The task is to find the pressure at which Mg2Pb (antifluorite) has a mean nearest-neighbour distance of 2.86 Å, to within 0.01 Å. Calculations with PET-OMAD-S, run in UPET, are used for this. The setting can take only the values 0, 1.5, 3 and 4.5 GPa, and each run uses one of these.

The first run, at 0 GPa, gives 2.96 Å. The current value is too high, and pressure usually brings the atoms closer together. Accordingly, 3 GPa is chosen next. It gives 2.89 Å. A straight line through the last two points puts the target near 4.3 GPa. We run at 4.5 GPa, the nearest available setting, and obtain 2.86 Å. This agrees with the target of 2.86 Å to within the tolerance, which ends the search after three runs.